Screening crystals that contain aluminium for a specified maximum zone-centre phonon frequency without LO shift

One candidate at a time, the maximum zone-centre phonon frequency without LO shift of 14 crystals that contain aluminium is calculated with r2SCAN+D3(BJ) in the unnamed code until one comes to 699.06 cm⁻¹, within 20.00 cm⁻¹.

Each candidate's mean atomic mass is available in advance, as listed here.

| candidate | mean atomic mass (u) |
|---|---|
| Ga3AlAs4 (P-4m2) | 67.0 |
| AlBAsN (P-6m2) | 31.7 |
| AlAs (wurtzite) | 51.0 |
| AlAgS2 (P3m1) | 49.7 |
| AlInBiAs (R3m) | 106.4 |
| LuYAl2O6 (Imm2) | 41.4 |
| Al3AsP2 (P3m1) | 36.3 |
| GaAlN2 (P-4m2) | 31.2 |
| AlGaInAs3 (Imm2) | 72.7 |
| AlAs (zinc blende) | 51.0 |
| Ca2Al2Se5 (P-3m1) | 58.8 |
| Mg2Al2Se5 (P-3m1) | 55.3 |
| AlAgO2 (P3m1) | 41.7 |
| AlAgSe2 (P3m1) | 73.2 |

Trend from earlier results, limited to crystals that contain aluminium: higher mean atomic mass, mostly lower maximum zone-centre phonon frequency without LO shift. Candidates are picked accordingly.

1. For AlAs (zinc blende), the first candidate, the maximum zone-centre phonon frequency without LO shift comes out as 362.88 cm⁻¹.
2. Too low. The next choice is GaAlN2, whose mean atomic mass is lower at 31.2 u. It yields 716.10 cm⁻¹.

This is the crystal sought, and the search ends.